**Search for the biaxial strain in the (001) plane that sets the Fermi velocity of CoPt2 (I4/mmm)**

We determine, with r2SCAN calculations in VASP, the biaxial strain in the (001) plane that brings the Fermi velocity of CoPt2 (I4/mmm) to 5.482 ×10⁵ m/s within 0.020 ×10⁵ m/s. Structural relaxation was done separately, with PBEsol, before these calculations. The available settings are limited to -1, 0, +1 and +2 %.

We start at 0 %, which gives 5.360 ×10⁵ m/s. This falls short of the target. A second run at +2 % is needed to find the direction, and it gives 5.018 ×10⁵ m/s. From a linear estimate through the last two points, the target lies at about -0.7 %. The run at the nearest available setting, -1 %, gives 5.489 ×10⁵ m/s. At -1 % the value is 5.489 ×10⁵ m/s, which meets the target of 5.482 ×10⁵ m/s. The search took three runs.